**Solution sheet: minimum direct gap of crystals of space group R-3m that contain selenium**

We look for a crystal with a minimum direct gap of 1.239 eV, allowing 0.080 eV. There are 12 candidates, all crystals of space group R-3m that contain selenium. The calculations use PBEsol in VASP 6.6.1, one candidate at a time.

Earlier calculations give the formation energy of each candidate. The table lists them.

```
candidate   formation energy (eV/atom)
Cs2CdSe2O6                       -1.35
MgSnSe2                          -0.80
K4SeS                            -1.08
Pb5Se2S3                         -0.55
NaInSe2                          -0.80
SrMgSe2                          -1.62
Pb5Te2Se3                        -0.47
Li6SeC                           -0.20
CdPb6Se7                         -0.53
Mg2TeSe                          -1.02
Sr2TeSe                          -1.89
AuIrSe2                          -0.16
```

For crystals of space group R-3m that contain selenium, those with a higher formation energy mostly have a smaller minimum direct gap. This guides the choice.

Start with K4SeS. The result is 2.218 eV.

This is too high, so we need a higher formation energy. Pb5Se2S3 has -0.55 eV/atom. Its result is 0.181 eV.

That is too low. So a crystal with a lower formation energy is next: Mg2TeSe, with -1.02 eV/atom. It gives 1.301 eV.

This crystal fits. The search stops here.